**Finding the biaxial strain in the (001) plane that gives Na2S (antifluorite) a chosen band gap**

The goal is to find the biaxial strain in the (001) plane that gives Na2S (antifluorite) a band gap of 2.37 eV, within 0.01 eV. Calculations with rVV10 in VASP are used for this. The calculations can only be done at -2, -1, 0, +1 and +2 %.

The first calculation is at +2 %. The result is 2.17 eV. The first result, taken at the outermost setting, was under the target. The search can only move one way from there, so +1 % followed, giving 2.24 eV. The last two runs define a straight line. This line reaches the target at roughly −0.9 %. The run at the nearest setting, −1 %, gives 2.34 eV. A linear estimate from the last two runs puts the target near −1.6 %. The closest setting I can use is −2 %. The result there is 2.37 eV. The result matches 2.37 eV within the tolerance. So the search stops after four runs.